**Biaxial strain in the (110) plane as a control on the bulk modulus of ZnSe (zinc blende)**

The aim is to find the biaxial strain in the (110) plane at which ZnSe (zinc blende) attains a bulk modulus of 54.1 GPa, to within 0.6 GPa. Calculations with PBEsol in Quantum ESPRESSO provide the answer. Runs are available at 0, +1, +2 and +3 % and at no other settings.

The first run, at 0 %, gives 65.9 GPa. With the first run at the edge of the range and its value too high, every remaining candidate lies on one side. The search turns to +2 % and obtains 58.7 GPa. From the last two runs, a linear estimate gives about +3.3 %. The nearest setting we can use is +3 %, which yields 54.5 GPa. This is within the tolerance of the target value, so the search ends.